# Tuning the volume per atom of Ga3As2P (Imm2) through the share of Ga replaced by In

At which share of Ga replaced by In does the volume per atom of Ga3As2P (Imm2) reach 24.632 Å³, within 0.300 Å³? We answer this with calculations using PBE in the unnamed code. The calculations can be done only at 0, 33.3, 66.7 and 100 %.

A first run at 0 % gives 22.702 Å³.

The first run was made at an extreme setting. Its result was too low. That leaves only the settings on one side. The next choice is 33.3 %, which gives 24.525 Å³.

This result matches 24.632 Å³ within the tolerance. So the search is complete.